TiC (rock salt): setting the Drude plasma energy by biaxial strain in the (001) plane

Goal: find the biaxial strain in the (001) plane at which TiC (rock salt) has a Drude plasma energy of 3.638 eV within 0.002 eV, using PBEsol calculations in Quantum ESPRESSO 7.5. Runs are possible only at -1.6, -0.8, 0, +0.8 and +1.6 %.

Starting at 0 % yields 3.632 eV.

That is too low, and one run does not show which way to go, so a second run follows at +1.6 %. It gives 3.552 eV.

That step went the wrong way, so −0.8 %, on the other side, is next. It gives 3.638 eV.

This falls within the tolerance, so the search for 3.638 eV ends with three runs.